# A target minimum direct gap among crystals that contain silicon

Which of 11 crystals that contain silicon has a minimum direct gap of 2.596 eV, within 0.200 eV? We calculate the minimum direct gap for one candidate at a time with PBE in GPAW. Before starting, we gather the formation energies of the candidates from earlier calculations, as shown in the table below.

| candidate | structure | formation energy (eV/atom) |
|---|---|---|
| SiGe3O8 | C2 | -1.837 |
| ZrSi5N8 | Pm | -0.955 |
| Zn3SiO5 | R3m | -1.655 |
| TiSiC2 | Cm | -0.121 |
| Si5Ge6Sn | Cm | 0.053 |
| SiGeSn2O8 | Pm | -1.763 |
| BeSiN2 | Pna2_1 | -1.153 |
| HfSi3O8 | C2/m | -2.628 |
| Si6Ge5Sn | Cm | 0.052 |
| HfSiN2O | Cc | -1.753 |
| TaAlSi2O8 | I-4m2 | -2.642 |

Previous results for crystals that contain silicon point to a simple trend, in which those with a higher formation energy mostly have a smaller minimum direct gap. The choice of candidates follows this trend. We start with Si6Ge5Sn, which gives 0.250 eV. Too low, so we move to a lower formation energy and try BeSiN2 (-1.153 eV/atom). Its result is 5.281 eV. The result is above the target, so we pick a crystal with a higher formation energy. TiSiC2, at -0.121 eV/atom, gives 1.016 eV. To bring the result up, we choose ZrSi5N8, whose formation energy is lower at -0.955 eV/atom. The calculation gives 2.684 eV. With this result inside the tolerance, the search has found its crystal after four runs.